At which strain along [010] under uniaxial stress does the volume per atom of NbWS4 (Cm) reach 18.841 Å³, within 0.030 Å³? We answer this with optB88-vdW calculations in CP2K. Keep in mind that runs are possible only at -4.5, -3, -1.5 and 0 %.

The starting run at 0 % comes out at 19.011 Å³. The current value is too high, and since stretching a crystal usually gives it more volume, we choose -3 % for the next run. It yields 18.654 Å³. Drawing a straight line through the last two points, we expect the target at about -1.4 %. At -1.5 %, the nearest setting we can use, the result is 18.836 Å³. With this, we are within the tolerance of the target, and no further runs are needed.

All the runs above appear in the table below, in the order in which they were performed.

```
strain (%)  volume per atom (Å³)
0                         19.011
-3                        18.654
-1.5                      18.836
```